### Finding the biaxial strain in the (111) plane that gives ZnSe (zinc blende) a chosen minimum direct gap

Our target is a minimum direct gap of 1.570 eV for ZnSe (zinc blende), within 0.010 eV. We vary the biaxial strain in the (111) plane and calculate each setting with G0W0@LDA in ABINIT 10.8.3. The calculations start from crystal structures that PBE has already relaxed. We treat the settings as a discrete list: -1, 0, +1 and +2 %. A run at any value outside this list is not possible.

At +1 %, our first run yields 1.696 eV.

The result is above the target. To find the direction, we run at +2 % as well, and obtain 1.566 eV.

This is within the tolerance, so the search stops here.